Volume per atom of Cu2ZnSnSe4 (I-4) as a function of biaxial strain in the (100) plane

This search determines the biaxial strain in the (100) plane that gives Cu2ZnSnSe4 (I-4) a volume per atom of 22.72 Å³ within 0.02 Å³. Each run is an r2SCAN+rVV10 calculation in the unnamed plane-wave code. The available settings are limited to -0.5, 0, +0.5 and +1 %.

A first run at 0 % yields 22.77 Å³. So far the result is too high. It is known that stretching a crystal usually gives it more volume. This points to −0.5 % as the next setting, and it gives 22.69 Å³. The target of 22.72 Å³ lies between the results for the neighbouring settings −0.5 % and 0 %. Neither result is within the tolerance, so the search ends without a match. The closest is −0.5 % at 22.69 Å³, and linear interpolation places the target near −0.31 %.